Search for a prescribed Debye temperature among crystals of space group Cmmm

Among 9 crystals of space group Cmmm, we seek one with a Debye temperature of 324.88 K ± 10.00 K, computing candidates in turn with WC using SIESTA. Earlier calculations give the mean nearest-neighbour distance of each candidate:

| candidate | mean nearest-neighbour distance (Å) |
|---|---|
| Na2YTe2F | 2.713 |
| RuWO4 | 1.961 |
| Al3In | 2.961 |
| Hg4TeSe3 | 2.872 |
| LiAg2Br3 | 2.810 |
| Al3Sn | 2.987 |
| In3Pb | 3.277 |
| Pb4TeSe3 | 3.084 |
| MgAl3 | 2.923 |

Earlier results show that crystals of space group Cmmm with a larger mean nearest-neighbour distance mostly have a lower Debye temperature. The selection follows this trend.

The calculation begins with Hg4TeSe3 and yields 178.75 K. Too low. A smaller mean nearest-neighbour distance is needed, so Na2YTe2F (mean nearest-neighbour distance 2.713 Å) is calculated, giving 243.63 K. The result falls short of the target. Next is RuWO4, with a smaller mean nearest-neighbour distance of 1.961 Å, which yields 525.72 K. The search ends without a match. The results so far and the guiding rule place the wanted mean nearest-neighbour distance between 1.961 Å and 2.713 Å, but no untried candidate falls in this interval. The closest result is that of Na2YTe2F, at 243.63 K.